## Identifying a crystal with a specified formation energy among crystals that contain rubidium

The formation energy of 11 crystals that contain rubidium is calculated one candidate after another with revPBE+D3(BJ) in CP2K 2026.2, until one is within 0.04 eV/atom of −1.35 eV/atom.

Earlier calculations provide the mean nearest-neighbour distance for all candidates, as listed below.

| candidate | mean nearest-neighbour distance (Å) |
|---|---|
| Rb2InAgBr5Cl (I4mm) | 2.89 |
| RbNaO (P4/nmm) | 2.39 |
| RbAgO (P4/nmm) | 2.27 |
| Rb2SnPbIBr5 (Pmmm) | 3.16 |
| Rb4ZnAsP (R3m) | 2.97 |
| Rb2GeSnIBr5 (Pmmm) | 3.05 |
| Rb2SnPbI6 (P4/mmm) | 3.37 |
| RbKO (P4/nmm) | 2.59 |
| Rb2CdSnIBr5 (Pmmm) | 3.06 |
| Rb2SnPbBr6 (P4/mmm) | 3.16 |
| Rb2SnPbCl6 (P4/mmm) | 3.02 |

The choice was guided by earlier results for crystals that contain rubidium, in which a larger mean nearest-neighbour distance mostly comes with a lower formation energy.

The first candidate is Rb2SnPbIBr5, with a formation energy of −1.41 eV/atom.

Too low a value calls for a smaller mean nearest-neighbour distance. The next candidate, Rb2GeSnIBr5 with 3.05 Å, gives −1.35 eV/atom.

The result matches the target of −1.35 eV/atom, so this is the crystal sought. The search took two runs.